Starting from 10 crystals that contain nitrogen, candidates were calculated one by one with MACE-MPA-0+D3(BJ) in MACE to find one with a bulk modulus of 217 GPa, within 4 GPa. The volume per atom of each candidate was known from earlier calculations and is listed below.

```
candidate            volume per atom (Å³)
SiGe5N8 (I-4)                        11.2
Y2Al2InN5 (R3m)                      11.6
Sc2Al2InN5 (I4/mmm)                  10.6
MgGeN2 (R3m)                         12.2
YSc2In2N5 (Immm)                     12.4
HfGeN2O (Cm)                         15.4
YAlN2 (P3m1)                         14.1
SiGeN2O (P2_1)                       12.9
TaAgN2 (R-3m)                        13.5
YAl2Ga2InN6 (P1)                     12.5
```

Earlier results for crystals that contain nitrogen showed that those with a larger volume per atom mostly had a lower bulk modulus. This guided the choice of candidates. The first candidate was MgGeN2, with a bulk modulus of 131 GPa. Since the value was too low, Sc2Al2InN5 was calculated next, as its volume per atom of 10.6 Å³ was smaller. The result was 214 GPa. This crystal satisfied the target within the tolerance, and no further candidates were checked.